## Biaxial strain in its plane needed for a given band gap in BiSbTe3 (single layer)

Search over biaxial strain in its plane for BiSbTe3 (single layer). Target band gap: 0.502 eV ± 0.020 eV. Method PBE, program GPAW. The grid of settings is fixed at 0, +1.5, +3 and +6 %, so every run has to use one of these.

First run at 0 % gives 0.741 eV.
Run one sat at the edge of the available settings and came out too high. With one side left to search, +1.5 % is next. Result: 0.614 eV.
Drawing a line through the last two results gives about +2.8 %. At +3 % the result is 0.497 eV.
0.497 eV at +3 % is within tolerance. Search closed after three runs.